An elastic constant C12 of 17.8 GPa, within 1.0 GPa, is sought among 12 crystals that contain antimony. Candidates are calculated one after another with PBE+D3(BJ) in VASP 6.6.1.

For each candidate, the formation energy was calculated earlier. These values appear below.

| candidate | structure | formation energy (eV/atom) |
|---|---|---|
| AgSbI4 | P3m1 | -0.40 |
| SnBi2Sb2Te7 | P-3m1 | -0.20 |
| InSbSe3 | R3m | -0.39 |
| InSbI3Cl3 | P3 | -0.89 |
| Sb2Te2Se | R3m | -0.16 |
| Sb2Te2ICl | P3m1 | -0.44 |
| Sb2Te2S | R3m | -0.17 |
| Sb2I3Cl3 | P31m | -0.79 |
| Sb2Se3 | R-3m | -0.27 |
| BiSbS3 | R3m | -0.40 |
| InBSbN | P-6m2 | 0.68 |
| GaSbI3Cl3 | P3 | -0.86 |

Among crystals that contain antimony, a higher formation energy mostly goes with a higher elastic constant C12, according to earlier results. The search made use of this.

1. The search starts with InBSbN. The result is 126.8 GPa.
2. The result is too high. The next crystal, Sb2I3Cl3, has a lower formation energy of -0.79 eV/atom. It yields 9.7 GPa.
3. This falls short of the target. Sb2Te2ICl is chosen next, since its formation energy of -0.44 eV/atom is higher. The result is 18.4 GPa.

The crystal meets the condition. The search took three runs.